We look for a Grüneisen parameter of 2.252, within 0.030, among 11 crystals with the rock-salt structure. The candidates are calculated one after the other with PBE, run in VASP. The formation energy of each candidate has been calculated before. These results are collected below.

```
candidate  formation energy (eV/atom)
LiF                             -2.96
HfN                             -1.75
NaBr                            -1.65
LiCl                            -1.84
NaCl                            -1.83
HfB                             -0.41
NaF                             -2.72
BaSe                            -2.08
NbC                             -0.62
SnSb                             0.01
SnAs                            -0.06
```

In earlier results for crystals with the rock-salt structure, crystals with a higher formation energy mostly show a larger Grüneisen parameter. The choice of candidate follows this trend.

Our first calculation is for BaSe. The Grüneisen parameter is 1.516. We are below the target, so the next crystal should have a higher formation energy. SnSb fits, with 0.01 eV/atom, and gives 2.250. We are now within the tolerance, so this is the crystal the search was meant to find.